Among 10 crystals of space group P-3m1, I searched for one whose formation energy is -0.94 eV/atom to within 0.04 eV/atom. Each candidate was calculated separately with PBE+D3(BJ) in GPAW. The candidates and their known mean atomic mass are as follows.

| candidate | mean atomic mass (u) |
|---|---|
| ZnCd2Cl6 | 55.88 |
| TaAsBr | 111.93 |
| HfWS4 | 81.76 |
| TiSn3Te8 | 118.73 |
| LiMo3Te6 | 106.04 |
| GaSbBr | 90.46 |
| W2TeS3 | 98.58 |
| Mo2Se3S | 76.81 |
| TaAsCl | 97.11 |
| TaMoSeS3 | 75.34 |

For crystals of space group P-3m1, earlier results show that a higher mean atomic mass mostly goes with a higher formation energy, and I choose the next candidate on that basis.

I began with Mo2Se3S, whose formation energy I calculated as -0.76 eV/atom. The result is above the target. Next came TaMoSeS3, with a lower mean atomic mass of 75.34 u, which gave -0.97 eV/atom. That matches the target of -0.94 eV/atom within the tolerance, so this is the crystal I was after.